We want the in-plane stress of MnFe2Ge (R-3m) to be 6.0 GPa, within 1.0 GPa. The question is which biaxial strain in the (0001) plane gives this. Calculations with SevenNet-0 in SevenNet answer it. Calculations are available only at -3, -1.5, +1.5 and +3 %.

At -3 %, the first calculation gives -12.9 GPa. We have a value that is too low. It is known that more stretching needs more tensile stress. This points to -1.5 % as the next setting. That run gives -6.1 GPa.

Draw a straight line through the last two results. It meets the target near +1.2 %. We run at +1.5 %, the closest setting. The result is 5.6 GPa. That is within the tolerance, and no further run is needed.